The aim was to find the shear strain between [001] and [100] that brings the mean nearest-neighbour distance of Fe3CoNi4Pt4 (Pmm2) to 2.534 Å, within a tolerance of 0.003 Å, on the basis of PET-OMat-S calculations carried out in UPET. Runs can be carried out only at 0, +1.8, +3.6 and +5.4 %, with no intermediate settings.

The search starts at 0 % with a result of 2.601 Å. With the first run placed at one end of the range of settings and its result too high, all remaining candidates lie on a single side. Among them, +1.8 % comes next, and it gives 2.582 Å. A straight line through the last two runs reaches the target at about +6.3 %. The nearest available setting is +5.4 %, which gives 2.534 Å. The value is within the tolerance, which ends the search.